At which biaxial strain in the (110) plane does the strain normal to the plane of WSi2 (I4/mmm) reach 1.1 %, within 0.1 %? Calculations with mBEEF in VASP answer this. Only the values -3, -1.5, +1.5 and +3 % can be sampled in the calculations.

At +1.5 %, the first run gives -0.5 %. The value so far is too low. We know that a crystal that is stretched in a plane usually gets thinner across it. The next run therefore used -1.5 %. It gave 0.5 %. The last two runs, joined by a straight line, point to about -3.3 %. At -3 %, the nearest available setting, the result is 1.1 %. This is within the tolerance of the target. The search ends here.